At which biaxial strain in the (001) plane does the volume per atom of Y2Sc5GaN8 (P4/mmm) come to 12.61 Å³, within 0.03 Å³? Calculations with SevenNet-l3i5 in SevenNet answer this. The settings that can be run are -2, -1, 0, +1 and +2 %, and nothing in between.

Starting at 0 %, the result is 12.24 Å³.

So far the result is too low, and it is known that stretching a crystal usually gives it more volume. The search therefore continues with +1 % and obtains 12.41 Å³.

Next, a linear estimate from the last two runs gives about +2.2 %, so the run is made at +2 %. It gives 12.59 Å³.

With this, the result is within the tolerance and we stop after three runs.